The lattice parameter a of Sr2ZrTiO6 (P4/mmm) as a function of pressure

At which pressure does the lattice parameter a of Sr2ZrTiO6 (P4/mmm) come to 3.9561 Å, to within 0.0020 Å? This question is addressed through LDA calculations carried out in the unnamed code. Calculations can be carried out only at the following settings: 0, 2, 4 and 6 GPa.

The initial run was made at 0 GPa and produced 3.9955 Å. The value obtained so far is too high. Since pressure usually shortens the lattice parameters, the next run was made at 4 GPa, which gives 3.9679 Å. On a straight-line estimate through the last two results, the target lies at about 5.7 GPa. The next run was therefore made at 6 GPa, the nearest possible setting, and gave 3.9550 Å. The result is within the tolerance, so no further runs are required.